The density of HfTi3Si4 (P2_1/m) should come to 5.621 g/cm³, within 0.020 g/cm³. I searched for the biaxial strain in the (001) plane that does this, using MACE-MPA-0 in MACE. We can only run it at -1.5, 0, +1.5 and +3 %.

The first run, at −1.5 %, gave 5.987 g/cm³. The value is too high. From physics, stretching a crystal usually lowers its density. So the next run uses +1.5 %. The result is 5.735 g/cm³. Drawing a straight line through the last two points gives about +2.9 %. The closest I could run was +3 %, which gave 5.614 g/cm³. This lies within the tolerance of the target. The search took three runs.